GaInSeS2 (Cmc2_1): setting the minimum direct gap by strain along [010] under uniaxial stress

This brief seeks the strain along [010] under uniaxial stress that brings the minimum direct gap of GaInSeS2 (Cmc2_1) to 1.99 eV within 0.01 eV, using r2SCAN+rVV10 in the unnamed code. Calculations are restricted to -2.25, -1.5, -0.75 and 0 %, with no values in between.

Starting at 0 % gives 2.07 eV.

The search began at one end of the range, where the value came out too high. Moving to the only side left, -0.75 % gives 2.03 eV.

A straight line through the last two runs reaches the target at about -1.50 %. The nearest available setting is -1.5 %, which gives 1.99 eV.

That meets the target of 1.99 eV within the tolerance, and the search stops after three runs.